The question here is at which pressure the minimum direct gap of BPO4 (I-4) reaches 7.99 eV, within 0.02 eV. It is answered with PBE+D3(BJ) calculations in CP2K. For this question the available runs cover 0, 1.5, 3 and 4.5 GPa only.

Starting at 0 GPa, the calculation gives 7.84 eV. The opening run sat at the end of the available range and fell short of the target. Only one direction is left to try, so 1.5 GPa follows, with a result of 7.98 eV. With this the result falls inside the tolerance, so no further runs are needed.